The question is at which biaxial strain in the (001) plane the density of In3AsN2 (Imm2) reaches 6.384 g/cm³, within 0.008 g/cm³. This is answered by calculations with SevenNet-l3i5 in SevenNet 0.13.0. Runs can only be performed at the following settings: -2, -1, 0, +1 and +2 %.

The initial run was done at 0 % and yields 6.296 g/cm³. The value so far is too low. Since stretching a crystal usually lowers its density, the next run uses −1 %, which gives 6.338 g/cm³. A linear estimate from the last two runs puts the target at about −2.1 %. The closest setting available, −2 %, was used and gives 6.385 g/cm³. This falls within the tolerance, so the search is complete after three runs.

The runs are summarized in the following table, in chronological order.

| strain (%) | density (g/cm³) |
|---|---|
| 0 | 6.296 |
| −1 | 6.338 |
| −2 | 6.385 |